The aim is to find, among 12 films with (11-20) faces, a crystal whose surface energy is 1.4 J/m² within 0.1 J/m². We calculate one candidate after another, using LDA in CP2K 2026.2.

For each candidate, the mean nearest-neighbour distance is available from previous calculations and is listed below.

```
candidate        crystal structure   film  mean nearest-neighbour distance (Å)
LaNi2Si(11-20)                R-3m  4.0 Å                               2.4101
Ga2AsP(11-20)                 P3m1  5.9 Å                               2.3418
Cd2SeS(11-20)                 P3m1  4.2 Å                               2.4697
HgGeSb2(11-20)                 R3m  9.0 Å                               2.6330
GeSn2C(11-20)                  R3m  3.9 Å                               2.1688
ScSe(11-20)              NiAs type  3.7 Å                               2.5908
Al3CoCu(11-20)                P3m1  4.0 Å                               2.3679
CoNiSi4(11-20)                R-3m  7.6 Å                               2.2786
Ga2SbP(11-20)                 P3m1  6.1 Å                               2.3918
GaAlN2(11-20)                 P3m1  7.9 Å                               1.8436
Al2GaNi2(11-20)               P3m1  6.0 Å                               2.3588
AlCu(11-20)                   R-3m  6.9 Å                               2.4994
```

Among films with (11-20) faces, a larger mean nearest-neighbour distance has mostly gone together with a lower surface energy in earlier results. This helps us decide which candidate to try. The first candidate is Al2GaNi2(11-20), and its surface energy comes out as 1.9 J/m². The result is above the target, so we pick a crystal with a larger mean nearest-neighbour distance. AlCu(11-20), at 2.4994 Å, gives 1.4 J/m². The value agrees with the target within the tolerance, and the search is complete after two runs.